For NaLiS2 (P3m1), we look for the biaxial strain in the (0001) plane that brings the band gap to 1.090 eV, to within 0.009 eV, using PBEsol calculations in Quantum ESPRESSO. Runs can be done only at -1.5, -0.75, 0, +0.75 and +1.5 %, and at no other settings.

The search opens with a run at +0.75 %. The result is 1.135 eV.

The value is too high so far. One run is not enough to tell which direction helps, so we try +1.5 % next, which gives 1.172 eV.

Drawing a straight line through the last two results puts the target near -0.16 %. We run the nearest available setting, 0 %, and get 1.093 eV.

That falls within tolerance, which finishes the search in three runs.